## Setting the band gap of InCu7O4 (C2/m) through the biaxial strain in the (001) plane

To find the biaxial strain in the (001) plane for which the band gap of InCu7O4 (C2/m) is 0.566 eV (within 0.005 eV), I ran a series of LDA+U calculations in SIESTA 5.4.2. I took the geometries from a prior relaxation with r2SCAN. Only -3, -2, -1 and 0 % can be used as settings.

I started at 0 %, which gives 0.609 eV. First run: an extreme setting, and the value is too high. There is nothing further out in that direction, so the search moves the other way. -1 % gives 0.568 eV. The value is within the tolerance, so the search was complete after two runs.